This search covers 12 crystals of space group P3m1 and looks for a Fermi velocity of 5.588 ×10⁵ m/s within 0.200 ×10⁵ m/s, using PBE+D3(BJ) as implemented in GPAW 26.7.0 for one candidate after another.

Each candidate's mean atomic mass is known in advance and given below.

```
candidate  mean atomic mass (u)
SrGeAs2                    77.5
VAsCl                      53.8
NiTeSe                     88.4
InAuAsBr                  116.7
AuBSe2                     91.4
TaSbF                     107.2
YAgNF                      57.4
NbPCl                      53.1
NbBrN                      62.3
NbPBr                      67.9
TaAsF                      91.6
TaPF                       77.0
```

Earlier results tell us that for crystals of space group P3m1, the Fermi velocity is mostly higher when the mean atomic mass is higher. That guides the choice here.

First up is YAgNF, with a result of 2.483 ×10⁵ m/s.

The result is below the target. We move to a higher mean atomic mass and pick AuBSe2 (91.4 u), which gives 8.030 ×10⁵ m/s.

The linear estimate says a mean atomic mass of about 76.4 u. We pick TaPF, whose mean atomic mass of 77.0 u is the closest available, and obtain 3.757 ×10⁵ m/s.

Drawing a straight line through the last two points, we expect the target near a mean atomic mass of 83.2 u. So we take NiTeSe (88.4 u) and get 5.611 ×10⁵ m/s.

This is within the tolerance, so the search ends with this crystal after four runs.